At what share of Se replaced by S does the density of Sc2Ge2Se5 (P-3m1) come to 4.75 g/cm³, within 0.07 g/cm³? Calculations with rVV10 in Quantum ESPRESSO 7.5 answer this. The available settings are limited to 0, 40, 60, 80 and 100 %.

At 60 %, the first calculation yields 4.01 g/cm³.

Too low so far. To see which way the value moves, we make a second run at 40 %, which gives 4.30 g/cm³.

From a straight line through the previous two runs, the estimate is about 9 %. The next run is at 0 %, as near to it as we can get, giving 4.78 g/cm³.

This lies within the tolerance around the target of 4.75 g/cm³, and the search stops after three runs.

For reference, here are all of these runs again, in the order they were carried out.

| share replaced (%) | density (g/cm³) |
|---|---|
| 60 | 4.01 |
| 40 | 4.30 |
| 0 | 4.78 |